We sought the biaxial strain in the (001) plane at which the density of SnPbO3 (I4/mcm) reaches 9.29 g/cm³ to within 0.02 g/cm³, using PBEsol calculations in VASP. Runs are available at -1.5, -0.75, 0, +0.75 and +1.5 % and at no other settings.

The first calculation, at 0 %, gave 9.22 g/cm³.
The current result was too low, and given that stretching a crystal usually lowers its density, the appropriate next setting was -0.75 %. This run returned 9.30 g/cm³.
The result is within the tolerance, and no further runs were needed. In total the search took two runs.